We have 12 crystals with the spinel structure that contain sulfur. We want one with a density of 2.6 g/cm³, give or take 0.1 g/cm³. Each candidate is calculated in turn with MACE-MPA-0 in MACE 0.3.16. For each candidate, the mean atomic mass is already known:

\begin{tabular}{lr}
\hline
candidate & mean atomic mass (u) \\
\hline
ZnAl2S4 & 35.37 \\
MgAl2S4 & 29.50 \\
LiTi2S4 & 32.99 \\
LiCo2S4 & 36.15 \\
In2CdS4 & 67.18 \\
Sc2CdS4 & 47.22 \\
Al2CdS4 & 42.09 \\
Y2CdS4 & 59.78 \\
Cr2CdS4 & 49.23 \\
Al2HgS4 & 54.68 \\
Cr2CuS4 & 42.25 \\
Co2CuS4 & 44.24 \\
\hline
\end{tabular}

Earlier results for crystals with the spinel structure that contain sulfur show a trend. Those with a higher mean atomic mass mostly have a higher density. We use this to guide the choice.

The first candidate is Sc2CdS4. Its density comes out as 3.4 g/cm³.

The result is too high. ZnAl2S4 has a lower mean atomic mass, namely 35.37 u. It comes out at 3.2 g/cm³.

Above the target, so we move to a lower mean atomic mass. MgAl2S4 (29.50 u) yields 2.6 g/cm³.

This crystal is the one sought. The search took three runs.